This search varies the share of As replaced by P for AlGaSbAs (P3m1). The target volume per atom is 26.712 Å³, within 0.080 Å³. Each run is a calculation with PBE in VASP 6.6.1. The available settings are 0, 33.3, 66.7 and 100 %. No other setting can be run.

Start at 33.3 %. The run gives 26.120 Å³. The value so far is too low. A second run follows at 100 %, to see which way to go. Result: 25.079 Å³. The value moved away from the target. So the next run goes the other way, to 0 %. It gives 26.668 Å³. The target 26.712 Å³ is met within the tolerance. The search ends here.

Each run described above appears in the table, in the order in which it was made.

\begin{tabular}{lr}
\hline
share replaced (\%) & volume per atom (Å³) \\
\hline
33.3 & 26.120 \\
100 & 25.079 \\
0 & 26.668 \\
\hline
\end{tabular}